Problem: 9 crystals of space group Cmmm are candidates for a density of 8.02 g/cm³, within 0.20 g/cm³. We calculate them one by one with PBEsol in SIESTA.

The candidates, with their known mean atomic mass:

```json
[
  {"candidate": "SrCu2O3", "mean atomic mass (u)": 43.8},
  {"candidate": "ZrSnS4", "mean atomic mass (u)": 56.4},
  {"candidate": "Ba2SrHf3O9", "mean atomic mass (u)": 69.4},
  {"candidate": "LaAl2Ni", "mean atomic mass (u)": 62.9},
  {"candidate": "ZnCd2Co6Si3", "mean atomic mass (u)": 60.7},
  {"candidate": "MnFe2Co", "mean atomic mass (u)": 56.4},
  {"candidate": "NbAsO4", "mean atomic mass (u)": 38.6},
  {"candidate": "Ca3MgO4", "mean atomic mass (u)": 26.1},
  {"candidate": "CuRuMo2", "mean atomic mass (u)": 89.1}
]
```

Use the trend found earlier for crystals of space group Cmmm: a higher mean atomic mass mostly means a higher density.

The first candidate is SrCu2O3, with a density of 5.54 g/cm³. Since the value is too low, LaAl2Ni follows, its mean atomic mass being higher at 62.9 u. It yields 5.25 g/cm³. The result for LaAl2Ni moved away from the target, against the rule of thumb, so mean atomic mass is not all that counts. The search goes on. Since the value is too low, CuRuMo2 follows, its mean atomic mass being higher at 89.1 u. It yields 10.67 g/cm³. By a straight line through the last two points, the target needs a mean atomic mass near 76.3 u. Ba2SrHf3O9, with 69.4 u, is closest among the rest and yields 8.15 g/cm³. Its value matches 8.02 g/cm³ within the tolerance, so this is the crystal looked for.